Among 8 crystals that contain platinum, we looked for one with a net spin moment per atom of 0.17 μB, within 0.04 μB. The net spin moment per atom was calculated with MS2 in VASP 6.6.1, candidate by candidate. A prior relaxation with PBE supplied the crystal structures. The table shows the density of states near the Fermi level of the candidates, as found in earlier calculations.

```
candidate           DOS within 0.2 eV of the Fermi level (states/eV per atom)
FePt2 (P-3m1)                                                            0.71
CrFeNi3Pt3 (P-4m2)                                                       0.82
CoNi2PtB2 (Fmm2)                                                         0.59
FePt3 (Cu3Au type)                                                       0.91
CoPtSiGe (Pmm2)                                                          0.24
FeNi3Pt (I4mm)                                                           0.78
Fe2Ni5Pt (Pmmm)                                                          0.61
FeCoNi3Pt3 (P-4m2)                                                       0.50
```

The choice followed earlier results for crystals that contain platinum. In these, the net spin moment per atom was mostly larger where the density of states near the Fermi level was higher.

FeCoNi3Pt3 was calculated first. The net spin moment per atom was 1.09 μB.

Too high. The next candidate needed a lower density of states near the Fermi level. CoPtSiGe had 0.24 states/eV per atom and gave 0.15 μB.

This crystal met the target of 0.17 μB. The search ended.